This part searches for a value of the biaxial strain in the (10-10) plane that brings the volume per atom of NiAs (NiAs type) to 14.101 Å³. Results within 0.020 Å³ count as a match. The method is PBEsol, and the program is VASP. Results can be computed for -1, 0, +1 and +2 %, but not for any other setting.

A first run is made at -1 %. It gives 13.782 Å³.

So far the result is too low. Since stretching a crystal usually gives it more volume, the next setting should be 0 %. The run with 0 % gives 13.886 Å³.

A linear estimate from the last two runs puts the target near +2.1 %. The closest setting I can use is +2 %. The result there is 14.115 Å³.

This is within the tolerance. The search is complete.